Using r2SCAN in VASP, we calculate the defect formation energy of 11 aluminium interstitials in crystals that contain arsenic one after the other until one of them comes within 0.07 eV of 2.85 eV.

From earlier calculations, the maximum shift of a host atom of each candidate is already known. The values are listed below.

\begin{tabular}{lrrr}
\hline
candidate & crystal structure & defect & max. shift of a host atom (Å) \\
\hline
AlGa5As2N4 & P3m1 & Al interstitial, cell of 37 atoms & 1.76 \\
Al5SbAs3P & Cm & Al interstitial, cell of 31 atoms & 0.21 \\
Al3SbAs2 & P3m1 & Al interstitial, cell of 25 atoms & 0.15 \\
AlIn2As3 & I-4m2 & Al interstitial, cell of 31 atoms & 0.23 \\
Al3As2P & I-4m2 & Al interstitial, cell of 31 atoms & 0.16 \\
Al4GaSb2As3 & Imm2 & Al interstitial, cell of 31 atoms & 0.26 \\
AlAs & wurtzite & Al interstitial, cell of 49 atoms & 0.11 \\
Al4InAs2P3 & R3m & Al interstitial, cell of 31 atoms & 0.58 \\
Al5AsP4 & I-4 & Al interstitial, cell of 41 atoms & 0.17 \\
AlIn5As6 & P3m1 & Al interstitial, cell of 37 atoms & 0.68 \\
AlGaSbAs & R3m & Al interstitial, cell of 29 atoms & 2.44 \\
\hline
\end{tabular}

In aluminium interstitials in crystals that contain arsenic, as earlier results show, the defect formation energy mostly decreases as the maximum shift of a host atom becomes larger. This served as our guide in the search. For the Al interstitial in Al4InAs2P3, the first candidate, the calculated defect formation energy is 3.47 eV. To bring the value down, we take the Al interstitial in AlIn5As6, which has a larger maximum shift of a host atom (0.68 Å). This gives 2.88 eV. This crystal is the one the search was after. Finding it took two runs in total.